Question: which of 10 crystals that contain mercury has an effective electron mass of 0.060 mₑ, within 0.010 mₑ? We calculate the effective electron mass with PBEsol in the unnamed plane-wave code, one candidate at a time.

Known band gaps of the candidates, from earlier calculations:

```
candidate	structure	band gap (eV)
Mg2ZnHgS4	I-42m	1.694
ZnCdHgS3	Imm2	0.600
Zn2HgSe3	P1	0.304
BaHgSe2	R-3m	1.790
MgHgS2	P3m1	0.737
Zn3Hg2SeS4	I-4m2	0.315
MgZnCd6Hg2Se10	P1	0.332
HgCN2	R-3m	0.662
Zn3HgTe3S	Pmm2	0.503
Zn2CdHgS4	Pm	0.762
```

For crystals that contain mercury, earlier results point one way: a larger band gap mostly comes with a larger effective electron mass. The choice of candidate follows this.

Starting with BaHgSe2, we get an effective electron mass of 0.334 mₑ. Since that is too high, we pick a crystal with a smaller band gap, namely Zn2CdHgS4 at 0.762 eV. It gives 0.101 mₑ. Join the last two results with a straight line and the target falls at a band gap near 0.581 eV. We take ZnCdHgS3, with 0.600 eV, and get 0.083 mₑ. A linear estimate puts the required band gap at about 0.393 eV. Among the remaining crystals MgZnCd6Hg2Se10, at 0.332 eV, is nearest. Its result is 0.039 mₑ. The last two results, on a straight line, point to a band gap of about 0.460 eV. Zn3HgTe3S is closest with 0.503 eV and gives 0.056 mₑ. This crystal meets the condition, and the search ends here.